The task is to determine the strain along [010] under uniaxial stress that brings the uniaxial stress of CdNiCl4 (C2/m) to 0.762 GPa, allowing a deviation of 0.100 GPa. Each run is an rVV10 calculation in the unnamed code. Consider only -2.4, -1.2, +1.2 and +2.4 %, since runs at any other setting are not possible here.

At -2.4 %, the calculation yields -1.550 GPa. The current result is too low. It is known that more stretching needs more tensile stress. The search therefore moves to -1.2 %, which gives -0.750 GPa.

A straight line through the last two runs reaches the target at about +1.1 %. The nearest available setting is +1.2 %, which gives 0.702 GPa. This meets the target of 0.762 GPa within the tolerance. The search ends after three runs.